Mean nearest-neighbour distance of Mo2SeS3 (single layer) as a function of biaxial strain in its plane

For Mo2SeS3 (single layer), which biaxial strain in its plane gives a mean nearest-neighbour distance of 2.425 Å? Within 0.001 Å is close enough. Calculations with PET-OMat-S+D3(BJ) in UPET will tell. Only a fixed set of settings is allowed: -0.8, 0, +0.8 and +1.6 %.

Run one, at 0 %, returns 2.419 Å.

The result so far is too low. Physics gives a guide here: stretching a crystal usually moves its atoms apart. Following it, we choose +0.8 % and obtain 2.425 Å.

This is within the tolerance, so the search ends.